We want the biaxial strain in the (001) plane at which SiGe7 (Cmm2) has a mean nearest-neighbour distance of 2.4302 Å, give or take 0.0020 Å. I used r2SCAN in VASP 6.6.1 to find it. I can only run it at -1, 0, +1 and +2 %.

At -1 %, the first result is 2.4049 Å.

Right now the value is too low. Since stretching a crystal usually moves its atoms apart, I moved to +1 %. The value there is 2.4291 Å.

That is within the tolerance, so the search stops here.